We are looking among 12 crystals that contain silicon for one with a minimum direct gap of 1.9 eV, to within 0.2 eV. Each candidate is calculated separately with PBEsol in VASP. Keep in mind that the geometries were taken from a PBE relaxation done beforehand. The table below lists the mean atomic mass of each candidate, which is already known.

```
candidate   structure  mean atomic mass (u)
SiGeO4           Cmmm                 27.45
Zn2SiSnO6          R3                 37.35
Si11Ge             Cm                 31.80
Si4SnC5          P3m1                 29.11
Zn2SiGeN4          Pc                 35.94
SiGeSn2O8        P2/m                 38.84
SiGe2Pb3C6       P31m                 72.25
SiO2               C2                 20.03
HfSi5C6          P3m1                 32.58
HfSi2GeO8       I-4m2                 36.27
TiSiO4           Cmmm                 23.32
Mg2SiO4        spinel                 20.10
```

To pick candidates we lean on earlier results for crystals that contain silicon: those with a higher mean atomic mass mostly have a smaller minimum direct gap.

The first candidate is Mg2SiO4. Its minimum direct gap comes out as 4.7 eV. Above target, so we go to SiGeSn2O8, whose mean atomic mass is higher at 38.84 u. Result: 1.1 eV. A linear estimate from the last two results points to a mean atomic mass of about 34.68 u. The closest remaining candidate is Zn2SiGeN4, at 35.94 u. It gives 2.4 eV. Too high. The next candidate is Zn2SiSnO6, with a higher mean atomic mass of 37.35 u, and it gives 1.8 eV. This is within the tolerance, so the search ends with this crystal after four runs.